**Screening of crystals that contain cadmium for a target band gap**

Calculations with r2SCAN+D4 in the unnamed code are made, candidate by candidate, to find which of 11 crystals that contain cadmium reaches a band gap of 1.878 eV within 0.100 eV. Known values of mean atomic mass for all candidates are given in the following table.

| candidate | structure | mean atomic mass (u) |
|---|---|---|
| CdO2 | Pa-3 | 48.1 |
| Mg2Cd3S5 | I-4m2 | 54.6 |
| GaInCdO4 | Imma | 51.6 |
| Ga4CdBi4S | R3m | 125.9 |
| Mg5CdSe6 | P3m1 | 59.0 |
| MgZn4CdSe6 | P3m1 | 72.7 |
| ZnCd2S3 | Imm2 | 64.4 |
| CdHgTeS | R3m | 118.2 |
| Cd2SeS | I-42d | 84.0 |
| Cd5SeS4 | R3m | 76.9 |
| In2CdO4 | spinel | 58.0 |

The choice is guided by earlier results for crystals that contain cadmium, in which a higher mean atomic mass mostly came with a smaller band gap. The band gap of GaInCdO4, taken first, comes out as 1.749 eV. A lower mean atomic mass is sought because the last value is too low. The candidate CdO2 (48.1 u) is taken and gives 1.928 eV. This result is close enough to 1.878 eV, and the crystal is taken as the one sought. In total, two runs were made.